Finding a suitable maximum atomic spin moment among crystals of space group Pm

Among 10 crystals of space group Pm, we search for one whose maximum atomic spin moment equals 0.531 μB to within 0.100 μB. Each candidate is calculated in turn with r2SCAN in VASP 6.6.1. The structures used here had previously been relaxed with PBEsol.

As a starting point, the following table gives the density of states near the Fermi level of each candidate, taken from earlier calculations.

| candidate | DOS within 0.2 eV of the Fermi level (states/eV per atom) |
|---|---|
| Co3IrSi4 | 0.3 |
| Fe3CoB4 | 0.6 |
| Co3IrSi3Ge | 0.3 |
| V3PtSi4 | 0.5 |
| CoPtSi | 0.4 |
| NiPt2RuSi4 | 0.3 |
| CoRh | 1.1 |
| MnFe4Co3 | 0.4 |
| Mn3CoB4 | 0.3 |
| Fe3Pt5 | 0.7 |

Earlier results for crystals of space group Pm show that those with a higher density of states near the Fermi level mostly have a larger maximum atomic spin moment. This trend guides the choice among the candidates.

1. Starting with Fe3Pt5, we obtain a maximum atomic spin moment of 3.239 μB.
2. As the value is too high, the next candidate should have a lower density of states near the Fermi level. For Co3IrSi4, with 0.3 states/eV per atom, the calculation gives 0.573 μB.

That crystal meets the target within the tolerance, so the search concludes here, having taken two runs.